Crystals of space group Imm2 screened for a target band gap

The task is to find a crystal among 12 crystals of space group Imm2 whose band gap is 0.516 eV. A deviation of 0.100 eV is allowed. We calculate one candidate after another with revTPSS in VASP. The structures used here come from an earlier relaxation with r2SCAN.

Each candidate comes with a known mean atomic mass. Here are the values.

```
candidate	mean atomic mass (u)
In3AsP2	80.22
Mg2Zn3O5	32.47
Cd2SiH2O5	33.49
Hg2SiH2O5	51.13
Ga5P4N	48.65
ZrHfTi2NbN5	52.84
SbAsTe2Se	106.17
Ti2Mo2CN	52.28
Ti3MoN2	44.59
BiSbTe2Se	132.98
Zn2SiH2O5	24.09
Si7Ge3	41.45
```

Earlier data on crystals of space group Imm2 help here. In these, the band gap is mostly smaller where the mean atomic mass is higher. This tells us which candidate to try.

Ga5P4N is calculated first. Its band gap is 0.300 eV. Too low. We move to a lower mean atomic mass and choose Si7Ge3 (41.45 u). The result is 0.450 eV. This is the crystal we were looking for. The search stops here.